To find the biaxial strain in the (001) plane that gives GaInAs2 (P-4m2) an in-plane stress of 0.5 GPa (within 0.1 GPa), I ran CP2K with LDA at several settings. We can only run it at -1, -0.5, +0.5 and +1 %.

The starting point was −1 %, which gave −1.0 GPa. The value so far is too low. We know that more stretching needs more tensile stress. So I tried +0.5 % next. It gives 0.5 GPa. This lies within the tolerance of the target. The search took two runs.